Screening of crystals with the fluorite structure with respect to lattice parameter a

Which of 11 crystals with the fluorite structure has a lattice parameter a of 5.155 Å, within 0.070 Å, was determined by calculating the lattice parameter a of the candidates one by one with r2SCAN in GPAW. Values of the mean atomic mass, available for all candidates beforehand, are collected below.

| candidate | mean atomic mass (u) |
|---|---|
| NiW2 | 142.12 |
| CdF2 | 50.14 |
| ScH2 | 15.66 |
| CaCl2 | 36.99 |
| TiF2 | 28.62 |
| MnSi2 | 37.04 |
| CoSi2 | 38.37 |
| PbF2 | 81.73 |
| SrCl2 | 52.84 |
| NiSi2 | 38.29 |
| BaCl2 | 69.41 |

For crystals with the fluorite structure, earlier results indicate that the lattice parameter a is mostly larger when the mean atomic mass is higher. This relation was applied in selecting the candidates.

The calculation for BaCl2, chosen as the first candidate, yielded 7.355 Å. The result lay above the target. Accordingly, a candidate with a lower mean atomic mass was selected, namely ScH2 (15.66 u), which gave 4.763 Å. According to a linear estimate, the target corresponded to a mean atomic mass of about 23.79 u. The next candidate was TiF2 (28.62 u), which gave 5.140 Å. Since this result lies within the tolerance, the search was concluded with this crystal.